## Strain along [010] under uniaxial stress needed for a given density of TiNbSi2Ge2 (C2)

The question is at which strain along [010] under uniaxial stress the density of TiNbSi2Ge2 (C2) reaches 6.379 g/cm³, within 0.006 g/cm³. Calculations with r2SCAN in VASP answer it. Runs are available only at -2.4, -1.6, -0.8 and 0 %.

Run one is at 0 % and gives 6.255 g/cm³. The last result was too low. The next setting was chosen on the side indicated by a known effect. That effect is that stretching a crystal usually lowers its density. With -1.6 %, the value is 6.335 g/cm³. From a straight line through the last two runs, the target lies at about -2.48 %. At -2.4 %, the nearest setting, the result is 6.375 g/cm³. No further runs are needed. The tolerance is met.